At what strain along [100] under uniaxial stress does the transverse strain of MnFe2Ni5Pt4 (Pmm2) reach 0.6 %, within 0.1 %? Calculations with PBEsol in VASP answer this. The choice of setting is limited to -3, -1.5, +1.5 and +3 %.

The first run, at -3 %, gives 1.2 %. The value so far is too high. Since a crystal that is stretched in one direction usually shrinks across it, the next setting is +1.5 %. It gives -0.5 %. A straight line through the last two runs reaches the target near -1.4 %. The nearest available setting is -1.5 %, which gives 0.6 %. This meets the target, 0.6 %, within the tolerance. The search took three runs.